The task is to find the biaxial strain in the (010) plane at which the density of MgHf2O5 (Cmcm) reaches 7.01 g/cm³, within 0.01 g/cm³. SevenNet-0 calculations in SevenNet 0.13.0 provide the answer. The setup permits calculations at -1, -0.5, 0, +0.5 and +1 % and at no other settings.

We start at 0 % and obtain 7.09 g/cm³. The current result is too high, and stretching a crystal usually lowers its density. The search therefore tries +0.5 % next and obtains 7.05 g/cm³. From the last two runs, a linear estimate gives about +1.00 %. The closest setting is +1 %, and it gives 7.01 g/cm³. This lies within the tolerance around the target of 7.01 g/cm³, so the search stops after three runs.